To find which of 9 crystals that contain indium has a maximum zone-centre phonon frequency without LO shift of 302.6 cm⁻¹ within 20.0 cm⁻¹, I calculated the maximum zone-centre phonon frequency without LO shift for one candidate at a time with PET-OMat-S in UPET.

Previous calculations have already provided the volume per atom of all candidates, as shown here:

```
candidate          volume per atom (Å³)
Sr2InPS6 (Pmm2)                  24.685
In3Ag2 (P-3m1)                   23.982
In3AsP2 (I-4m2)                  27.484
Sc5In2N7 (I4/mmm)                11.986
Y2Sc2InN5 (Cm)                   13.173
In4SbP3 (Cm)                     28.759
TiInO3 (R3c)                     11.972
InAg6Sn (Fm-3m)                  19.208
Hf2InS3 (P-3m1)                  22.274
```

Among crystals that contain indium, a larger volume per atom has mostly gone together with a lower maximum zone-centre phonon frequency without LO shift in earlier results, and we can use that to pick candidates. Starting with Hf2InS3, the result is 369.9 cm⁻¹. To bring the value down, the next candidate needs a larger volume per atom. That is Sr2InPS6, with 24.685 Å³, which gives 477.9 cm⁻¹. That goes against the rule of thumb: Sr2InPS6 is further from the target, so the volume per atom alone doesn't decide it. To bring the value down, the next candidate needs a larger volume per atom. That is In4SbP3, with 28.759 Å³, which gives 303.5 cm⁻¹. So this crystal is the one, found after three runs.